The task: find the pressure at which GeBr4 (P2_1/c) has a lattice parameter a of 9.417 Å, within 0.030 Å. We calculate with rev-vdW-DF2 in Quantum ESPRESSO. The answer has to come from a fixed set of settings, because runs are possible only at 0, 1, 2 and 3 GPa.

The first run, at 0 GPa, gives 10.119 Å. The last value is too high, and pressure usually shortens the lattice parameters. So we step to 1 GPa, where the calculation returns 9.771 Å. The last two runs, joined by a straight line, put the target at about 2.0 GPa. We take 2 GPa as the nearest setting and find 9.575 Å. If we draw a straight line through the last two results, it hits the target near 2.8 GPa. At 3 GPa, the nearest setting, we obtain 9.434 Å. We are now within the tolerance, so no further run is needed. The search takes four runs in total.